The goal is a crystal with a maximum zone-centre phonon frequency without LO shift of 1484.4 cm⁻¹, within 30.0 cm⁻¹, from a pool of 12 crystals that contain carbon. Calculations with PET-OMAD-S, run in UPET 0.3.1, check the candidates one by one.

The table shows the mean nearest-neighbour distance for every candidate, taken from earlier calculations.

| candidate | structure | mean nearest-neighbour distance (Å) |
|---|---|---|
| La3TlC | Pm-3m | 2.8097 |
| ZrTa3Si4C8 | I-4m2 | 1.9622 |
| SiSnC | Cm | 1.8997 |
| Zr5CN4 | R-3m | 2.2773 |
| ZrNb2CN2 | P3m1 | 2.2076 |
| LiCdC12 | P6/mmm | 1.6700 |
| Hf2NbCN2 | P3m1 | 2.2135 |
| LiC6 | P6/mmm | 1.5630 |
| ZrTaWC3 | P3m1 | 2.2170 |
| PbC3 | P-4m2 | 1.8618 |
| Zr3HfC2N2 | Cm | 2.2819 |
| VMo3C2 | Pc | 2.0508 |

Within crystals that contain carbon, earlier results link a larger mean nearest-neighbour distance to a lower maximum zone-centre phonon frequency without LO shift in most cases. That link steers the choice.

1. We begin with Hf2NbCN2. Its maximum zone-centre phonon frequency without LO shift comes out as 647.4 cm⁻¹.
2. The value falls short, which calls for a smaller mean nearest-neighbour distance. Next comes LiCdC12, with 1.6700 Å, and it yields 1479.2 cm⁻¹.

That matches the target of 1484.4 cm⁻¹ within the tolerance, so the search ends with this crystal.